This entry searches 14 crystals that contain tungsten for a formation energy of -2.2171 eV/atom, within 0.0500 eV/atom. Each candidate is calculated in turn with rev-vdW-DF2 in VASP.

The table below gives the known mean atomic mass of every candidate.

```
candidate,structure,mean atomic mass (u)
ZrWTe4,P2/m,130.91
Nb3WTe8,Imm2,123.61
ZrWS4,P2/m,67.22
W2MoSe2S4,Cm,83.31
NbWO4,P-3m1,56.79
PtWS4,C2/m,84.53
NbW3Se4S4,Cm,90.71
WMoBi2Br2,P-6m2,142.93
W3MoTe8,Imm2,139.02
W4Te7Se,P3m1,142.29
Zr2WSnS8,P3m1,61.79
WMoTe2Se2,Cm,115.49
ZrW3Si5,Cm,87.02
WSiC2O8,P3,30.33
```

Within crystals that contain tungsten, the formation energy is mostly higher where the mean atomic mass is higher. Earlier results show this trend. It guides which candidate comes next.

Nb3WTe8 is calculated first. It gives -0.3363 eV/atom. Too high. NbWO4 is chosen next for its lower mean atomic mass of 56.79 u. The result is -2.2348 eV/atom. That is close enough to -2.2171 eV/atom. This crystal is the one looked for.